The task is to find which of 14 crystals that contain indium reaches an effective electron mass of 0.119 mₑ ±0.020 mₑ. Candidates are run one by one with LDA in SIESTA. Geometries come from an earlier relaxation with PBEsol.

The band gap of every candidate is already known from previous calculations:

```
candidate      structure  band gap (eV)
YSc2In3N6             Cm          1.067
AlIn3O6               R3          1.677
GaIn3P4              R3m          0.486
Al2InN3            I-4m2          1.937
AlGaInN3            P3m1          0.958
Sc3In5N8            P222          1.265
Al2In2SbAsP2          Pm          0.364
AlGaIn4N6           P3m1          0.324
ScAl4GaIn2O12         P1          3.047
YScInN3             P3m1          1.067
Al2InSbAs2         I-4m2          0.638
GaInO3              C2/m          1.498
ScIn6BN8           P-42m          0.553
InB3N4             P-43m          3.398
```

Among crystals that contain indium, those with a larger band gap have mostly had a larger effective electron mass in earlier results. That guides which candidate to try.

First candidate Al2InN3, result 0.217 mₑ. Since the value is too high, the next candidate is GaInO3, whose band gap is smaller (1.498 eV). Result: 0.201 mₑ. Above the target. A smaller band gap is tried with YSc2In3N6 (1.067 eV), which gives 0.148 mₑ. By a linear estimate the target needs a band gap of about 0.831 eV. I ran AlGaInN3 (0.958 eV), the nearest remaining, and got 0.142 mₑ. Too high. A smaller band gap should help, so Al2InSbAs2 (0.638 eV) comes next and yields 0.065 mₑ. Result: nothing found. To reach 0.119 mₑ, the crystal would need a band gap in the range 0.638 eV to 0.958 eV, judging by the runs so far and the search rule. None of the candidates not yet tried lies there. The closest was AlGaInN3, with 0.142 mₑ.